Finding a given electron affinity within films with (100) faces that contain oxygen

Among 10 films with (100) faces that contain oxygen, one with an electron affinity of 2.0 eV, within 0.1 eV, is sought. Each candidate gets a separate HSE06@PBE calculation in GPAW. All calculations use structures previously relaxed with PBEsol.

For each candidate, the band gap from earlier calculations is as follows:

\begin{tabular}{lrrr}
\hline
candidate & crystal structure & film & band gap (eV) \\
\hline
Zr3Hf2O10(100) & – & 9 Å, Hf at the surface & 5.03 \\
Mg4ZnO5(100) & C2/m & 17.2 Å & 1.79 \\
Li2GeO3(100) & Cmc2\_1 & 14.4 Å & 5.56 \\
ZrHfO4(100) & I-4m2 & 8.0 Å & 5.92 \\
ZnO(100) & P4\_2/mnm & 11.0 Å & 2.72 \\
Hf2SeO3(100) & – & 10 Å, Se at the surface & 1.73 \\
Nb2O5(100) & C2/m & 12.9 Å & 3.38 \\
MgTa2O6(100) & P4\_2/mnm & 7.1 Å & 5.17 \\
Mg10Zn3Sn2O15(100) & – & 13 Å, Sn at the surface & 2.46 \\
CaLi2GeO4(100) & I-42m & 7.7 Å & 5.17 \\
\hline
\end{tabular}

Earlier results for films with (100) faces that contain oxygen show that a larger band gap mostly goes with a smaller electron affinity. This guides the choice.

The first candidate is ZnO(100), with an electron affinity of 4.5 eV. Since the result lies above the target, ZrHfO4(100) comes next, with a larger band gap of 5.92 eV. Its value is 2.0 eV. The search ends here. This crystal meets the target of 2.0 eV.